**The biaxial strain in the (0001) plane that brings AlGa2InSb4 (R3m) to the wanted volume per atom**

You want to know what biaxial strain in the (0001) plane brings the volume per atom of AlGa2InSb4 (R3m) to 29.26 Å³, give or take 0.10 Å³. I find out with PET-MAD-S 1.6 in UPET. I can run the calculations at -3, -1.5, 0, +1.5 and +3 % and at no other settings.

The first result, at 0 %, is 30.55 Å³. At this point the result is too high, and stretching a crystal usually gives it more volume. That points to -1.5 %, and the run there gives 29.90 Å³. A straight line through the last two results points to about -3.0 %. I run -3 %, the closest setting available, and it gives 29.25 Å³. This meets the target 29.26 Å³ within the tolerance, so no further runs are needed.